### Finding the biaxial strain in the (0001) plane that gives AlGa2InO6 (R3) a chosen band gap

I tried to determine the biaxial strain in the (0001) plane at which AlGa2InO6 (R3) reaches a band gap of 2.922 eV, allowing a deviation of 0.030 eV. All runs were done with revTPSS in VASP 6.6.1. The atomic positions and cell shapes come from a relaxation that I had done before with PBEsol. My calculations are limited to the settings -2.4, -1.2, 0, +1.2 and +2.4 %.

For a starting point I chose 0 %. This gave 2.708 eV. The value was below the target, but with only one run I did not know in which direction to change the setting. I therefore tried +2.4 % next and got 2.325 eV. A linear estimate from the last two runs put the target at about −1.3 %. I could not use that value exactly, so I ran −1.2 % instead and obtained 2.849 eV. The value was getting closer but had not reached the target yet. I therefore tried −2.4 %, a bit further on, which gave 2.939 eV. Since this lies within the tolerance, I took it as the final result and stopped. From an interpolation between the runs, 2.922 eV itself would be reached at about −2.17 %.